## Searching among films with (110) faces for a target surface energy

Which of these 10 films with (110) faces has a surface energy of 1.398 J/m², within 0.050 J/m²? We calculate the surface energy with r2SCAN in VASP, one candidate at a time. Before starting, it helps to look at what is already known. The mean nearest-neighbour distance of each candidate has been calculated before and is given below.

```
candidate     crystal structure    film  mean nearest-neighbour distance (Å)
SnAs(110)             rock salt  16.2 Å                               2.7671
GaN(110)              rock salt  13.4 Å                               2.0480
MgIr2Si(110)            Heusler   8.4 Å                               2.5269
Cs2Te3(110)              Cmc2_1  20.6 Å                               3.2094
RuGe(110)             CsCl type  12.7 Å                               2.5537
LiIn(110)             CsCl type   9.4 Å                               2.9716
Ga2InP3(110)             Cmc2_1   7.7 Å                               2.3566
GaSnTe2(110)             P4/mmm  15.2 Å                               2.9909
Ni3Sn4(110)                C2/m   7.6 Å                               2.5282
MgTaN2(110)              P4/mmm   6.5 Å                               2.1065
```

Earlier results for films with (110) faces suggest a trend: a larger mean nearest-neighbour distance usually comes with a lower surface energy. The choice of candidates follows this trend.

1. We start with LiIn(110). Its surface energy is 0.442 J/m².
2. The result is below the target, so the next candidate should have a smaller mean nearest-neighbour distance. We take Ga2InP3(110), whose mean nearest-neighbour distance is 2.3566 Å, and get 0.708 J/m².
3. That is too low, so we turn to a crystal with a smaller mean nearest-neighbour distance: GaN(110), with 2.0480 Å. It gives 2.076 J/m².
4. Drawing a straight line through the two latest results, we expect the target at a mean nearest-neighbour distance of about 2.2009 Å. We take MgTaN2(110), at 2.1065 Å, and obtain 1.366 J/m².

This result agrees with 1.398 J/m² within the tolerance, and the search ends with this crystal after four runs.